## Finding the pressure that gives RbPb2I5 (I4/mcm) the wanted band gap

The aim is to locate the pressure for which RbPb2I5 (I4/mcm) has a band gap of 1.62 eV, accurate to 0.02 eV, and SIESTA 5.4.2 calculations at the PBEsol+D3 level serve this purpose. Because runs can be performed only at 0, 2, 4 and 6 GPa, the discussion that follows is confined to these settings.

Starting at 2 GPa, one obtains 1.75 eV. The result exceeds the target, but one run alone does not reveal which way to move, so a further calculation at 4 GPa follows and gives 1.62 eV. This lies within the tolerance, and the search ended there.